### Finding the strain along [001] under uniaxial stress that gives ZrTiN2 (P4/mmm) the wanted minimum optical phonon frequency

Goal: find the strain along [001] under uniaxial stress at which ZrTiN2 (P4/mmm) has a minimum optical phonon frequency of 200 cm⁻¹, give or take 1 cm⁻¹. Method: PET-MAD-S 1.6 in UPET 0.3.1. The runs are limited to the following settings: -1.5, 0, +1.5 and +3 %.

Starting point 0 %, result 197 cm⁻¹. That's too low, and one run doesn't show which way to go, so the next is at +3 %. It gives 164 cm⁻¹. The last step went the wrong way, so next is -1.5 %, on the other side. It gives 200 cm⁻¹. That is within the tolerance, so the search stops here.